Identifying a crystal with a prescribed Debye temperature among crystals of three elements

This section searches 11 crystals of three elements for one whose Debye temperature equals 389.6 K, allowing a deviation of 20.0 K. Each candidate is calculated separately in SIESTA with revPBE.

For all candidates, the mean atomic mass is known in advance and is given below.

| candidate | mean atomic mass (u) |
|---|---|
| TaIrO4 (Cmmm) | 72.86 |
| Al3As2P (P3m1) | 43.63 |
| ZrTiC2 (P4/mmm) | 40.78 |
| ScInO3 (cubic perovskite) | 41.55 |
| Zr4HfN5 (I4/m) | 61.34 |
| CaSiO3 (cubic perovskite) | 23.23 |
| LaScO3 (cubic perovskite) | 46.37 |
| SiPbO3 (cubic perovskite) | 56.66 |
| YSc2N3 (P-3m1) | 36.81 |
| TiNbC2 (P4/mmm) | 41.20 |
| TiMoN2 (P-3m1) | 42.96 |

In selecting candidates, use is made of the observation, based on earlier results for crystals of three elements, that a higher mean atomic mass is mostly associated with a lower Debye temperature.

For SiPbO3, the first crystal considered, the Debye temperature comes out as 534.5 K.

The result is above the target, which points to a crystal with a higher mean atomic mass. For Zr4HfN5, with a mean atomic mass of 61.34 u, the value obtained is 595.7 K.

Against the expected tendency, Zr4HfN5 takes the value further from the target. Evidently, the mean atomic mass does not determine the outcome on its own. Since the result exceeds the target, the next candidate is chosen with a higher mean atomic mass. This is TaIrO4, with a mean atomic mass of 72.86 u, and its calculation yields 385.2 K.

This crystal is therefore the one that was sought, and the search ends after three runs.